We want the pressure at which Ga6AgIr (P-6m2) has a lattice parameter a of 4.3902 Å, to within 0.0030 Å. To find it we run PBEsol in VASP at several settings. Runs are possible only at 0, 2, 4 and 6 GPa.

A first calculation at 0 GPa yields 4.4140 Å.

The current result is too high. It helps to recall that pressure usually shortens the lattice parameters. Following that, we moved to 4 GPa, with a result of 4.3700 Å.

From the last two runs, a straight line predicts the target at roughly 2.2 GPa. The nearest setting on offer is 2 GPa. It yields 4.3911 Å.

This is close enough to the target of 4.3902 Å, and the search stops after three runs.